The question addressed here is which of 14 crystals that contain sodium has a band gap of 3.7 eV, within 0.2 eV. The band gap is calculated with WC in FLEUR MaX-R8.1, one candidate at a time. Prior to these calculations, all structures were relaxed with PBEsol. The following table gives the mean atomic mass of every candidate, which is known in advance.

| candidate | structure | mean atomic mass (u) |
|---|---|---|
| NaAgO2 | C2/m | 40.71 |
| Na2PtH4 | I4/mmm | 35.01 |
| NaLi2P | Heusler | 16.96 |
| NaIn2 | I4/mmm | 84.21 |
| NaCl | rock salt | 29.22 |
| NaLi2Sb | P6_3mc | 39.66 |
| NaF | rock salt | 20.99 |
| NaCdCl3 | cubic perovskite | 48.35 |
| NaPb | P4/mmm | 115.09 |
| NaAu2 | cubic Laves | 138.98 |
| CsNaS | P4/nmm | 62.65 |
| Na4I3F | Pm-3m | 61.46 |
| NaMgAs | P4/nmm | 40.74 |
| Na2AlCoO4 | C2/m | 24.49 |

Earlier results for crystals that contain sodium show that those with a higher mean atomic mass mostly have a smaller band gap. This guides the choice of candidates.

The search begins with NaAu2, which gives 0.0 eV. With the value too low, Na4I3F is chosen next for its lower mean atomic mass of 61.46 u. Its result is 3.7 eV. This crystal is therefore the one sought, and the search ends.